Searching crystals that contain phosphorus for a target effective hole mass

Among 12 crystals that contain phosphorus, which one comes to an effective hole mass of 3.19 mₑ, within 0.05 mₑ? To find out, rSCAN calculations are run in GPAW 26.7.0, one crystal at a time. These values rest on structures relaxed earlier with PBE. Earlier calculations give the following values of minimum direct gap for the candidates.

\begin{tabular}{lrr}
\hline
candidate & structure & minimum direct gap (eV) \\
\hline
Al4GaAs2P3 & Imm2 & 1.791 \\
AlGaSbP & Pmm2 & 0.652 \\
Al2Ga2AsP3 & Fmm2 & 1.939 \\
AlGaInP3 & Imm2 & 1.764 \\
Al5InP6 & Cm & 2.260 \\
Al4AsP3 & P-43m & 1.628 \\
Li3PSe2S2 & Fmm2 & 2.100 \\
Al5GaP6 & Cm & 2.432 \\
Ca2PbP2 & P-4m2 & 0.818 \\
Li3PO4 & Pmn2\_1 & 6.631 \\
AlIn2As2P & Cm & 0.885 \\
Al5BP6 & Cm & 1.458 \\
\hline
\end{tabular}

For crystals that contain phosphorus, earlier results suggest that minimum direct gap and effective hole mass rise together: a larger minimum direct gap usually means a larger effective hole mass. This is how the candidates are chosen. Candidate 1 is Al5InP6. The calculation gives 0.43 mₑ. The result is too low. We move to a crystal with a larger minimum direct gap, Li3PO4 (6.631 eV), which gives 3.22 mₑ. Since this lies within the tolerance, the search ends with this crystal.